Sought: which of 12 sheets that contain tellurium has an electron affinity of 4.762 eV, within 0.030 eV. The electron affinity is calculated with r2SCAN+rVV10 in VASP, one candidate at a time. The crystal structures had been relaxed with a different method, rev-vdW-DF2, before these calculations.

Earlier calculations give the following values of band gap for the candidates.

| candidate | form | band gap (eV) |
|---|---|---|
| CrSiTe3 | 2 layers | 0.69 |
| WTeSe | single layer | 1.30 |
| PbSb2Te4 | single layer | 1.01 |
| Sn2BiSb3Te8 | single layer | 0.82 |
| Sb4Te5Se | 2 layers | 0.47 |
| MoTe2 | turned 180°, Te over Te | 1.19 |
| WMoTe4 | single layer | 1.20 |
| SnBiSbTe4 | 2 layers | 0.56 |
| GeSnBi4Te8 | 2 layers | 0.75 |
| Sn2TeSe | 2 layers | 0.83 |
| FePTe3 | single layer | 0.36 |
| Mo2Te3Se | 2 layers | 0.95 |

The choice was guided by earlier results for sheets that contain tellurium: where the band gap is larger, the electron affinity is mostly smaller.

A first calculation, for PbSb2Te4, gives 4.255 eV. Since the last value falls short of the target, a candidate with a smaller band gap is chosen. SnBiSbTe4 (0.56 eV) gives 4.313 eV. Too low. Next comes FePTe3, whose band gap is smaller (0.36 eV). Result: 4.764 eV. With this, a crystal matching the target of 4.762 eV is identified. The search ends here.